Target: a density of 6.2 g/cm³, within 0.2 g/cm³. Candidates: 15 crystals of four elements. Each is calculated with SevenNet-0 in SevenNet 0.13.0, one at a time. The table below gives the known mean atomic mass for each candidate.

```
candidate	mean atomic mass (u)
CaOsSO2 (P4/mmm)	58.9
ZrHf2SnO8 (Pmmm)	57.9
YAl3In2N6 (Cm)	40.3
K3Nb2SbO9 (P4/mmm)	37.9
TaW2CN2 (Cm)	98.1
ZrHfTi2O8 (Cm)	41.1
Al3NiRhIr (P3m1)	72.5
AlGa3As2N2 (Fmm2)	51.8
NbW2Si4Ge2 (Fmm2)	79.8
Sr6CSN2 (P4/mmm)	59.8
Mg3HgSe2S2 (P3m1)	61.9
La2Al3BiO9 (Cmmm)	47.4
Zr2HfGeO8 (P-42m)	46.8
In6Co2CuAu3 (P2/m)	121.8
Ca2ScTaO6 (P4/mmm)	40.2
```

The choice is guided by earlier results for crystals of four elements. In these, the density is mostly higher where the mean atomic mass is higher.

The first candidate is TaW2CN2. Its density comes out at 15.3 g/cm³. The value is above the target, so we pick a lower mean atomic mass. K3Nb2SbO9 has 37.9 u and gives 4.7 g/cm³. Drawing a straight line through the last two results gives a mean atomic mass near 46.4 u. Next is Zr2HfGeO8, with 46.8 u. It gives 7.0 g/cm³. A linear estimate from the last two results gives a mean atomic mass of about 43.7 u. The closest remaining candidate is ZrHfTi2O8 (41.1 u), which gives 5.1 g/cm³. The search stopped after four runs. According to the results and the search rule, the wanted mean atomic mass lies between 41.1 u and 46.8 u. No untried candidate has a mean atomic mass in this range. The closest result was 7.0 g/cm³, for Zr2HfGeO8.